A formation energy of -0.9288 eV/atom, within 0.0400 eV/atom, is the target of this search among 9 crystals that contain iron. For each candidate, the formation energy is obtained from a separate PBEsol calculation in VASP.

The following table lists the mean nearest-neighbour distance of every candidate, as known from earlier calculations.

| candidate | structure | mean nearest-neighbour distance (Å) |
|---|---|---|
| FeW | P4/nmm | 2.531 |
| FeCo4Ni3 | P-6m2 | 2.440 |
| Fe2S3 | R-3c | 2.211 |
| FeCuO2 | C2/m | 1.857 |
| Mn2Fe2Ni3Pd | P4mm | 2.499 |
| FeNi | C2/m | 2.425 |
| FeNi2 | I4/mmm | 2.464 |
| Fe3GeC2 | P6_3/mmc | 2.010 |
| Sr2ZrFeO6 | Fm-3m | 2.067 |

Candidates are selected using a trend found in earlier results for crystals that contain iron: those with a larger mean nearest-neighbour distance mostly have a higher formation energy.

The first candidate is Fe3GeC2, for which a formation energy of 0.1066 eV/atom is obtained. This result is above the target, so a crystal with a smaller mean nearest-neighbour distance is taken next: FeCuO2, whose mean nearest-neighbour distance is 1.857 Å. It gives -0.9400 eV/atom. For FeCuO2, the calculated value of -0.9400 eV/atom is sufficiently close to the target, so no further candidates are needed.